## Solution: a crystal among crystals of space group Pm with a set mean nearest-neighbour distance

Problem: find a crystal among 10 crystals of space group Pm with a mean nearest-neighbour distance of 2.277 Å, within 0.030 Å. Method: calculate the mean nearest-neighbour distance with PBEsol in VASP 6.6.1, candidate by candidate. Below, each candidate is listed with its mean atomic mass, which is known beforehand.

```
candidate    mean atomic mass (u)
In6AsP5                     76.56
Ge2SeSO6                    35.23
HfCoIr2Si4                  91.78
ZnCd2HgS4                   77.38
CoNi2PtSi4                  60.47
Zn2Hg2TeSe3                112.06
Si7Sn9                      79.06
Co6NiPd                     64.84
Ag2H2SO                     44.30
Zn3Al2Ge3N8                 36.25
```

In crystals of space group Pm, as earlier results show, the mean nearest-neighbour distance is mostly larger where the mean atomic mass is higher. This points to which candidate to take. The search starts with Si7Sn9, which gives 2.527 Å. This is too high, so the next candidate should have a lower mean atomic mass: CoNi2PtSi4, with 60.47 u. It gives 2.288 Å. The search is therefore complete after two runs, and this crystal is the answer.